## Which biaxial strain in the (110) plane gives the target maximum zone-centre phonon frequency without LO shift in BaTiO3 (P4mm)

Aim: find the biaxial strain in the (110) plane at which BaTiO3 (P4mm) has a maximum zone-centre phonon frequency without LO shift of 511.4 cm⁻¹, within 0.8 cm⁻¹. Method: PBEsol, run in the unnamed code. The choice is restricted to -2.4, -1.6, -0.8 and 0 %.

Starting at -2.4 %, the value comes out at 503.1 cm⁻¹. -1.6 % comes next and gives 505.9 cm⁻¹. The opening run, made at the end of the range, came out too low, which left only one direction to search.

On a linear estimate the target lies at about -0.03 %. The nearest setting that can be used is 0 %. It gives 519.4 cm⁻¹. A straight line through the two latest points meets the target at roughly -0.95 %. Next is -0.8 %, the nearest available, giving 511.6 cm⁻¹. That meets the target of 511.4 cm⁻¹ within the tolerance, so no further runs are needed.